# The effective electron mass of crystals of space group Cm: a search for a given value

This search aimed to find, among 9 crystals of space group Cm, one whose effective electron mass came within 0.02 mₑ of 0.45 mₑ. Each candidate was calculated in turn with PBEsol using the unnamed code.

The band gap of each candidate was already known from earlier calculations and is listed below.

```
candidate  band gap (eV)
Ba3SrCaO5          2.265
AlIn3O6            1.123
ScAl2InO6          3.222
HfTiPb2N4          1.959
Gd2AlGaO6          1.208
BaZr2PbO6          3.432
AlGaInAs3          0.516
Y2ScInN4           0.896
In7AsP6            0.400
```

Among crystals of space group Cm, earlier results had shown that a larger band gap was mostly accompanied by a larger effective electron mass. I used this to choose the next candidate. The first candidate was Y2ScInN4, whose effective electron mass came out as 0.37 mₑ. This was too low, so a crystal with a larger band gap was tried next: Gd2AlGaO6, with a band gap of 1.208 eV. It gave 0.42 mₑ. Since the result was too low, the next candidate was chosen with a larger band gap. This was HfTiPb2N4 (1.959 eV), which gave 0.45 mₑ. This was the crystal that had been sought, and the search ended there.